The aim here is to find the share of Ti replaced by Nb at which TiH2 (fluorite) has a volume per atom of 7.44 Å³, give or take 0.03 Å³, using calculations with PBEsol in VASP 6.6.1. Any answer has to come from a short list, since runs are available at 0, 25, 50, 75 and 100 % and nowhere in between.

At 25 %, the starting point, the result is 7.16 Å³. Too low, then. Since one result says nothing about the direction of change, a further run follows at 50 %, producing 7.33 Å³.

Drawing a straight line through the two most recent results puts the target near 66 %. We run at 75 %, the closest setting on offer, and get 7.50 Å³. Neither 50 % nor 75 % will do, although the target of 7.44 Å³ sits between their results. These are neighbouring settings, so nothing in between is available. The best that can be offered is 75 %, at 7.50 Å³, while a linear estimate places the ideal setting near 66 %.